The pressure at which the mean nearest-neighbour distance of GaN (wurtzite) attains 1.922 Å, to within 0.001 Å, is to be determined. For this purpose, calculations are carried out with PBEsol using VASP 6.6.1. The settings open to calculation are restricted to 0, 2.5, 5 and 7.5 GPa.

At 0 GPa, the first run yields 1.945 Å. The value obtained so far is too high. Since pressure usually brings the atoms closer together, the next run is made at 5 GPa, which gives 1.929 Å.

A linear estimate from the last two runs places the target at about 7.2 GPa. The run is therefore made at 7.5 GPa, the nearest available setting, and yields 1.921 Å. With this result the target of 1.922 Å is reached within the tolerance, and the search is ended.